# Matching a target volume per atom among crystals of space group P3m1

Which of 12 crystals of space group P3m1 has a volume per atom of 11.7 Å³, within 0.8 Å³? The volume per atom is calculated for one candidate at a time with PET-OMAD-S in UPET.

The mean atomic mass of each candidate is already known:

```
candidate   mean atomic mass (u)
ZrZnN2                        46
ZrTa3Nb4N8                    70
TiSiGeC                       40
Ga2InSb3                     103
In2CS                         68
NiRu2SiGe2                    72
HfSi3C4                       39
CuAgI2                       106
HfTaNbN3                      82
AgHgI2                       141
Ge2Sn5C3                      77
Si5Ge6Pb                      65
```

In crystals of space group P3m1, mean atomic mass and volume per atom mostly rise together, according to earlier results. So a higher mean atomic mass points to a larger volume per atom. This guides the choice.

The first calculation, for Si5Ge6Pb, gives 22.7 Å³. Since this exceeds the target, the search moves to a lower mean atomic mass. HfSi3C4 has 39 u and gives 11.6 Å³. This crystal is the one sought. No further candidates need checking.